## Searching crystals of two elements for a wanted cohesive energy

Among 8 crystals of two elements, I searched for one with a cohesive energy of 7.92 eV/atom, to within 0.10 eV/atom, calculating candidates one by one with PBE+D3(BJ) in the unnamed code. Earlier calculations give the following volume per atom for the candidates:

| candidate | structure | volume per atom (Å³) |
|---|---|---|
| Ti3Al | P6_3/mmc | 15.9 |
| AlIr | CsCl type | 13.3 |
| MgF2 | Pa-3 | 10.3 |
| HfO2 | Pca2_1 | 11.2 |
| ZnS | P6_3mc | 19.4 |
| AlCl3 | C2/m | 22.5 |
| CoSi2 | fluorite | 12.4 |
| TiS2 | P-3m1 | 18.0 |

The choice is guided by earlier results for crystals of two elements, where a larger volume per atom has mostly come with a lower cohesive energy.

My first calculation is for AlCl3. The result is 3.69 eV/atom. The result is too low. Next is HfO2, whose volume per atom is smaller at 11.2 Å³, and it gives 7.88 eV/atom. The result is close enough to 7.92 eV/atom, which makes this the crystal I was after.